**Mean nearest-neighbour distance of Hf2SiGeO8 (I-4) as a function of biaxial strain in the (001) plane**

The goal is a mean nearest-neighbour distance of 1.8129 Å for Hf2SiGeO8 (I-4), within 0.0010 Å. The setting varied is the biaxial strain in the (001) plane. Calculations use SevenNet-l3i5 in SevenNet 0.13.0. The available settings are limited to -0.8, 0, +0.8 and +1.6 %.

The first run is at −0.8 %. It gives 1.7908 Å. The value so far is too low. Since stretching a crystal usually moves its atoms apart, the next setting is taken from the side this points to. That setting is 0 %. It gives 1.7980 Å. A linear estimate from the last two runs puts the target near +1.66 %. The closest setting that can be used is +1.6 %. It gives 1.8128 Å. This meets the tolerance. The workflow ends the search.

The runs described above are listed below in chronological order.

| strain (%) | mean nearest-neighbour distance (Å) |
|---|---|
| −0.8 | 1.7908 |
| 0 | 1.7980 |
| 1.6 | 1.8128 |